# The density of Ga3AsP2 (Cc) as a function of share of Ga replaced by In

For Ga3AsP2 (Cc) I wanted the share of Ga replaced by In at which the density reaches 4.608 g/cm³, within 0.020 g/cm³. I searched for it with r2SCAN+rVV10 calculations in the unnamed plane-wave code. Runs can be done at 0, 33.3, 66.7, 83.3 and 100 % and at no other setting.

At 33.3 %, the first run gave 4.810 g/cm³. The result lies above the target, but one run says nothing about the direction, so I added a run at 66.7 %. That gave 4.962 g/cm³. Wrong direction. On the other side, at 0 %, I got 4.595 g/cm³. Since this lies within the tolerance, no further runs were needed. The search took three runs in total.